Which of 14 crystals of space group Cc has a minimum optical phonon frequency of 160 cm⁻¹, within 6 cm⁻¹? We answer this by calculating the minimum optical phonon frequency of one candidate after another with PBEsol in the unnamed code. For each candidate, the volume per atom from earlier calculations is given below.

| candidate | volume per atom (Å³) |
|---|---|
| Al2TeSeS | 26.3 |
| Ca2MgTe3 | 39.5 |
| SiSnN2O | 14.9 |
| BeCd2Se3 | 23.6 |
| In2S3 | 25.5 |
| Ga2TeSeS | 26.7 |
| MgAg2SnTe3S | 29.9 |
| Ge2SiN4 | 10.7 |
| HfSiN2O | 15.1 |
| SiGeN2O | 12.9 |
| CuGe2As3 | 21.8 |
| TiSiN2O | 14.1 |
| Ca2MgSe3 | 31.4 |
| Al2S3 | 21.3 |

Earlier results for crystals of space group Cc link a larger volume per atom to a lower minimum optical phonon frequency in most cases, and the candidates are chosen accordingly.

The calculation begins with Al2TeSeS and yields 49 cm⁻¹. The value is too low. We therefore turn to Ge2SiN4, whose volume per atom is smaller at 10.7 Å³, and obtain 162 cm⁻¹. This matches the target of 160 cm⁻¹, so the search ends with this crystal.